## Screening crystals of space group P4/mmm that contain molybdenum for a target longitudinal speed of sound

Using PET-OMat-S in UPET, candidates from 13 crystals of space group P4/mmm that contain molybdenum are calculated in turn to find a longitudinal speed of sound of 5.99 km/s, within 0.10 km/s.

The table gives the mean atomic mass of each candidate, known in advance.

| candidate | mean atomic mass (u) |
|---|---|
| K2TiMoO6 | 31.80 |
| NbMo2 | 94.94 |
| Al5CuWMo | 59.78 |
| Al5RhMo2 | 53.72 |
| FeCoPtMo | 101.45 |
| TiMo3 | 83.93 |
| TiMoN2 | 42.96 |
| K2ZrMoO6 | 36.14 |
| TiAl4Ag2Mo | 58.44 |
| Ru2WMo | 120.48 |
| K2IrMoO6 | 46.24 |
| K2HfMoO6 | 44.86 |
| Co6WMo | 79.17 |

For crystals of space group P4/mmm that contain molybdenum, earlier calculations found a lower longitudinal speed of sound mostly where the mean atomic mass is higher. The next candidate is picked on that basis.

A first calculation for Al5RhMo2 gives 6.40 km/s. Since the value is too high, Al5CuWMo is tried next for its higher mean atomic mass of 59.78 u. It gives 6.43 km/s. For Al5CuWMo the value moved away from the target, against the rule of thumb. The mean atomic mass alone does not decide, and the search continues. Since the value is too high, Co6WMo is tried next for its higher mean atomic mass of 79.17 u. It gives 6.01 km/s. The search ends here, with this crystal as the answer.